Using PBE in GPAW 26.7.0, we searched for the biaxial strain in the (001) plane at which the minimum direct gap of Al2GaAsP2 (Cm) came to 1.48 eV, within 0.02 eV. The only settings at which runs could be carried out were 0, +1, +2 and +3 %.

The first setting tried was 0 %, and the result was 1.62 eV. The value from the first run was too high, and that run had been made at one end of the range of settings. This left only settings on one side, and of these +2 % was run next, giving 1.34 eV. A linear estimate based on the last two runs gave about +1.0 %. The run at the nearest available setting, +1 %, gave 1.49 eV. This result was close enough to the target of 1.48 eV, and the search was stopped after three runs.

Every calculation mentioned so far is shown in the table below, listed in the order in which it was run.

| strain (%) | minimum direct gap (eV) |
|---|---|
| 0 | 1.62 |
| 2 | 1.34 |
| 1 | 1.49 |